Volume per atom of Sc2CdSnO6 (P-6m2) as a function of pressure

The target is a volume per atom of 12.7 Å³ for Sc2CdSnO6 (P-6m2), within 0.1 Å³. I varied the pressure and calculated each setting with MACE-MPA-0 in MACE. I can only run it at 0, 3, 6 and 9 GPa.

The first run, at 0 GPa, gives 13.6 Å³. Right now the value is too high. Since pressure lowers the volume per atom, I moved to 3 GPa. The value there is 13.3 Å³.

A straight line through the last two runs reaches the target at about 9.0 GPa. The nearest available setting is 9 GPa, which gives 12.7 Å³. This is close enough to 12.7 Å³. The search ends after three runs.